At what biaxial strain in the (001) plane does the band gap of Al2GaN3 (I-4m2) reach 2.934 eV, within 0.010 eV? Calculations with PBEsol in VASP 6.6.1 answer this. The choice of setting is limited to -3, -2, -1 and 0 %.

Starting at −1 % gives a value of 3.073 eV. Too high. A single run cannot show the direction, so −3 % is tried next. It gives 2.936 eV. The result meets the target within the tolerance. No further runs are needed.